# Finding the pressure that gives AlGa6SbAs6 (Cm) a wanted minimum direct gap

At which pressure does AlGa6SbAs6 (Cm) have a minimum direct gap of 0.646 eV, within 0.020 eV? To find out, we run PBE calculations in VASP 6.6.1 at several settings. The geometries were taken from an earlier relaxation with PBEsol, a method different from the one used here. Calculations are available only at 0, 1, 2 and 4 GPa, so the answer has to be chosen from among these settings.

We begin at 0 GPa and obtain 0.295 eV. We started at one end of the available settings, and the value there is too low. Only the settings on the opposite side can help, so the next run uses 2 GPa and yields 0.478 eV. Taking the last two runs as points on a straight line puts the target at roughly 3.8 GPa. Running at 4 GPa, as near to that as the settings allow, gives 0.645 eV. The result agrees with 0.646 eV to within the tolerance, and no further runs are needed.

For reference, all of these runs are collected in the following table in the order they were made.

| pressure (GPa) | minimum direct gap (eV) |
|---|---|
| 0 | 0.295 |
| 2 | 0.478 |
| 4 | 0.645 |